The aim was to identify, among 12 crystals that contain indium, a crystal whose minimum direct gap equals 1.58 eV to within 0.06 eV. Calculations at the LDA level were run with GPAW 26.7.0 for one candidate at a time. The geometries used were obtained from a preceding relaxation with r2SCAN.

Known values of the mean atomic mass for the candidates are listed as follows.

```
candidate       structure  mean atomic mass (u)
AlGaIn2O6              Cm                 42.23
Al2In2SbP3           Amm2                 62.29
LiInSe2          I4_1/amd                 69.93
InAlN2             Pca2_1                 42.45
Al3InN4                Pm                 31.47
AlIn2As2P           I-4m2                 72.91
AlInS3                R-3                 47.60
In2TeS2            I4_1md                 84.27
YScIn4N6               Cm                 56.43
Sc2Al3InCd3O12         Cm                 38.80
AlInP2             Pmn2_1                 50.94
Ga3InP4             I-42m                 55.99
```

Earlier results for crystals that contain indium show that those with a higher mean atomic mass mostly have a smaller minimum direct gap. This is used to guide the choice of candidates.

The first candidate was In2TeS2, for which a minimum direct gap of 1.41 eV was obtained.

Since the last result was too low, a candidate with a lower mean atomic mass was taken. For AlIn2As2P (72.91 u), 0.43 eV was obtained.

Contrary to the rule of thumb, the result for AlIn2As2P departed from the target. The mean atomic mass alone is thus insufficient as a guide, and the search was continued. Since the last result was too low, a candidate with a lower mean atomic mass was taken. For Sc2Al3InCd3O12 (38.80 u), 1.89 eV was obtained.

A linear estimate from the last two results indicated a mean atomic mass of about 46.04 u. The nearest remaining candidate, AlInS3 (47.60 u), yielded 1.44 eV.

Drawing a straight line through the previous two results pointed to a mean atomic mass of about 44.86 u. Among those left, InAlN2 (42.45 u) was closest. Its result was 1.57 eV.

This crystal is therefore the one that was sought, and the search is ended.